At which biaxial strain in the (100) plane does the band gap of TiO2 (Pnma) reach 2.564 eV, within 0.006 eV? PBEsol calculations in the unnamed plane-wave code are used to find out. Runs are restricted to -1.2, 0, +1.2 and +2.4 %, with no intermediate settings possible.

The search begins at -1.2 %, with a result of 2.600 eV. Since the first run, at the extreme setting, came out too high, the search can only move in one direction. +1.2 % comes next and gives 2.520 eV. A linear estimate from the last two points gives about -0.1 %. The closest setting available, 0 %, gives 2.567 eV. This meets the target within the tolerance, which ends the search.